The aim is to find, among 13 crystals that contain niobium, one with a phonon-limited resistivity at 300 K of 38.41 μΩ cm within 0.80 μΩ cm. Candidates are calculated one at a time with r2SCAN in the unnamed plane-wave code.

Earlier calculations give the Drude plasma energy of each candidate, listed below.

| candidate | Drude plasma energy (eV) |
|---|---|
| TaNb2CN2 (P-6m2) | 4.0 |
| NbVC2 (P-6m2) | 5.4 |
| MgNbPt2 (P4/mmm) | 5.5 |
| NbMo5 (P4/mmm) | 7.6 |
| Nb2MoCN2 (P-6m2) | 2.7 |
| NbMo (Cmmm) | 8.2 |
| ZrNbCN (P3m1) | 3.3 |
| NbH2 (fluorite) | 6.1 |
| NbWMo2 (F-43m) | 7.5 |
| TaNb2CN2 (P3m1) | 3.8 |
| BaNbO3 (cubic perovskite) | 4.7 |
| NbWSi2Ge2 (Cmmm) | 4.3 |
| TaNb2MoC2 (P3m1) | 4.1 |

Among crystals that contain niobium, a higher Drude plasma energy has in earlier results mostly gone with a lower phonon-limited resistivity at 300 K. The search makes use of this. Starting with NbH2, the result is 13.22 μΩ cm. This is too low, so a crystal with a lower Drude plasma energy is taken next: Nb2MoCN2, whose Drude plasma energy is 2.7 eV. It gives 38.60 μΩ cm. This lies within the tolerance of the target, and the crystal is the one looked for. The search ends after two runs.